# Finding the thickness of a film with (10-10) faces that gives Pt (hcp) a chosen surface energy

For Pt (hcp) I look for the thickness of a film with (10-10) faces at which the surface energy comes to 1.213 J/m², within 0.020 J/m², using PET-MAD-S 1.6 calculations in UPET 0.3.1. Keep in mind that the only settings I am able to compute are 4.8, 7.2, 9.6 and 12 Å.

I begin at 12 Å, which gives 1.143 J/m². Since the first run sat at the edge of the range and fell short, I can only move in one direction. I take 9.6 Å and obtain 1.213 J/m². That is within the tolerance, so I stop here.